The ionisation energy of films with (11-20) faces and a search for a set value

There are 9 films with (11-20) faces to choose from. We want one with an ionisation energy of 6.60 eV, give or take 0.10 eV. We calculate one candidate at a time with PBE in SIESTA. Before these calculations, the structures had been relaxed with a different method, PBEsol.

Earlier calculations give the band gap for each candidate. They are listed in the table below.

```
candidate	crystal structure	film	band gap (eV)
TaSiC2(11-20)	R3m	6.4 Å	0.173
MgCd3Te2S2(11-20)	R3m	10.8 Å	1.508
AlGaInAs3(11-20)	P3m1	4.1 Å	1.762
Sc2Tl5Bi3Te10(11-20)	–	11 Å, Sc at the surface	0.484
ScGaN2(11-20)	P3m1	8.4 Å	1.921
GaSb(11-20)	wurtzite	8.6 Å	1.021
Ga3As2P(11-20)	P3m1	9.9 Å	0.857
CdSnO3(11-20)	R-3	5.5 Å	1.408
AlH3(11-20)	R-3c	11.0 Å	2.015
```

Earlier results for films with (11-20) faces show a trend. Those with a larger band gap mostly have a higher ionisation energy. I used this to choose the next candidate.

We start with ScGaN2(11-20). The result is 4.07 eV. Since the result is too low, we look for a larger band gap. AlH3(11-20) has 2.015 eV. Its result is 6.51 eV. That matches the target of 6.60 eV within the tolerance. The search ends with this crystal.